Looking through crystals of four elements for a target density

You wanted to know which of the 11 crystals of four elements has a density of 5.033 g/cm³, within 0.200 g/cm³. Since the density has to be calculated for one candidate at a time, I ran them one after another with PBEsol in VASP. The table below lists the mean atomic mass of each candidate, which was already known.

```
candidate    structure  mean atomic mass (u)
Zr2HfNbO8        I-42m                 48.49
NaP3H2O9           P-1                 17.46
Li4Al4SiGe3      P-43m                 31.81
RbHf2InO6       P4/mmm                 65.33
Ca2HfGeO6       P4/mmm                 42.73
WGe2PbO8          Cmm2                 55.36
NaScNi4Si2       P-6m2                 44.86
Ca2NbSnO6         I4/m                 38.78
GaIn2Sb2N         P3m1                 92.81
Na4SeSO8          F222                 23.64
Pr2MgSnO6       P4/mmm                 52.08
```

The choice was guided by earlier results for crystals of four elements, where those with a higher mean atomic mass mostly also have a higher density.

The search began with Na4SeSO8, at 2.938 g/cm³. The value fell short, so I went on to Zr2HfNbO8, whose mean atomic mass of 48.49 u is higher. It came out at 7.391 g/cm³. A straight line through the last two results puts the target at a mean atomic mass of about 35.33 u. Of the crystals left, Ca2NbSnO6 comes nearest, at 38.78 u, and it gave 5.018 g/cm³. This is therefore the crystal the search was meant to find, reached after three runs.